We search 11 crystals that contain gold for a mean nearest-neighbour distance of 2.53 Å. The tolerance is 0.02 Å. Candidates are calculated one at a time with MACE-MPA-0 in MACE 0.3.16.

We already know the mean atomic mass of every candidate. It is listed below:

| candidate | structure | mean atomic mass (u) |
|---|---|---|
| AuRh3 | Cu3Au type | 126 |
| CuAuSn8 | C222 | 121 |
| NiAu2Pd2Pt3 | Fmm2 | 156 |
| Ni2Au | Immm | 105 |
| LuInAu2 | Heusler | 171 |
| CuAuSn2 | P-31m | 124 |
| Au2PdPt | P2/m | 174 |
| LiAu2Sn2Pb | R3m | 141 |
| YTi2AuO6 | Pmn2_1 | 48 |
| NdAuPb | P6_3mc | 183 |
| CoAu2Sn | Heusler | 143 |

Among crystals that contain gold, a higher mean atomic mass mostly goes with a larger mean nearest-neighbour distance. Earlier results show this. It guides which candidate to try next. The search begins with NiAu2Pd2Pt3, which gives 2.74 Å. Too high. The next choice is AuRh3, whose mean atomic mass is lower, at 126 u. Its result is 2.77 Å. The rule of thumb does not hold for AuRh3. Its result moved away from the target. Clearly, the mean atomic mass is not the only factor. We are above the target. We pick a crystal with a lower mean atomic mass. That is Ni2Au, with 105 u, and it gives 2.54 Å. That crystal meets the target of 2.53 Å. The search ends after three runs.